**Li3SbO4 (I4/mmm): solving for the biaxial strain in the (001) plane at a given minimum direct gap**

We want the biaxial strain in the (001) plane at which Li3SbO4 (I4/mmm) has a minimum direct gap of 1.60 eV, to within 0.01 eV. The runs use vdW-DF-cx in SIESTA. The available settings are 0, +0.8, +1.6 and +2.4 %. There are no runs at any other setting.

First run, at 0 %: 1.71 eV. We started at one end of the settings and landed too high. So the search continues on the only side left, with +0.8 %, giving 1.66 eV.

A linear estimate from the last two runs gives about +1.76 %. The closest available setting is +1.6 %, and it gives 1.60 eV. That is within the tolerance, so the search stops here.